A search of crystals that contain lead for a given bulk modulus

The task is to find, among 12 crystals that contain lead, one with a bulk modulus of 49.49 GPa ± 2.00 GPa. Candidates are calculated one after another with WC in SIESTA. The following values of formation energy come from earlier calculations on the candidates.

| candidate | structure | formation energy (eV/atom) |
|---|---|---|
| Pb3Te2S | P-3m1 | -0.47 |
| In3Pb | Cmmm | 0.00 |
| Cd3PbTe4 | P-43m | -0.18 |
| SrCa2PbO | P4/mmm | -1.69 |
| Li2HgPb | P6_3/mmc | -0.26 |
| KPb3 | R-3m | -0.13 |
| Sr2ZrPbO6 | P4/mmm | -2.56 |
| Pb2SeS | R-3m | -0.62 |
| Pb4TeSe3 | Cmmm | -0.56 |
| Sr2CaPbO | P4/mmm | -1.67 |
| Sr3PbO4 | Pm-3m | -2.53 |
| HgPb2Te3 | P-3m1 | -0.29 |

For crystals that contain lead, earlier results suggest that the formation energy and the bulk modulus mostly move in opposite directions. Candidates with a higher formation energy are therefore expected to have a lower bulk modulus.

The first run is for Sr3PbO4 and gives 97.80 GPa. Since the value is too high, the next crystal should have a higher formation energy. The choice is Pb2SeS, at -0.62 eV/atom, and it yields 60.72 GPa. Joining the last two results by a straight line gives a formation energy of roughly -0.04 eV/atom for the target. The nearest candidate left is In3Pb (0.00 eV/atom), and it gives 41.94 GPa. Assuming a linear relation through the last two results, the target corresponds to a formation energy of about -0.25 eV/atom. The remaining candidate closest to this is Li2HgPb, with a formation energy of -0.26 eV/atom, and it yields 36.27 GPa. The rule of thumb fails for Li2HgPb, whose result moved away from the target. The formation energy is not all that counts, and further candidates are tried. Since the value is too low, the next crystal should have a lower formation energy. The choice is Pb4TeSe3, at -0.56 eV/atom, and it yields 53.43 GPa. The straight line through the two latest results reaches the target at a formation energy near -0.49 eV/atom, so Pb3Te2S, at -0.47 eV/atom the nearest remaining choice, is calculated next. It gives 50.47 GPa. With this the search is complete. This crystal meets the target of 49.49 GPa within the tolerance.